Screening crystals with the cubic perovskite structure for a target shear modulus

Calculations with MACE-MPA-0 in MACE 0.3.16 are used to identify which of 11 crystals with the cubic perovskite structure has a shear modulus of 147 GPa, within 2 GPa. The candidates are treated one at a time.

Earlier calculations provide the mean nearest-neighbour distance for each candidate, as given in the following table.

| candidate | mean nearest-neighbour distance (Å) |
|---|---|
| RbVF3 | 2.311 |
| ZrCdO3 | 2.249 |
| NaNbO3 | 2.170 |
| InPbO3 | 2.278 |
| SrZrO3 | 2.272 |
| CaTaO3 | 2.177 |
| RbAsO3 | 2.126 |
| BaNbO3 | 2.247 |
| CaSnO3 | 2.202 |
| SrSiO3 | 1.999 |
| CsCdBr3 | 3.056 |

In earlier results for crystals with the cubic perovskite structure, the mean nearest-neighbour distance and the shear modulus mostly move in opposite directions: a larger mean nearest-neighbour distance goes with a lower shear modulus. This is used to select candidates.

The first crystal calculated is ZrCdO3, with the result 45 GPa. With the value too low, SrSiO3 is chosen next for its smaller mean nearest-neighbour distance of 1.999 Å. Its result is 147 GPa. This candidate meets the target of 147 GPa: SrSiO3 gives 147 GPa. The search required two runs.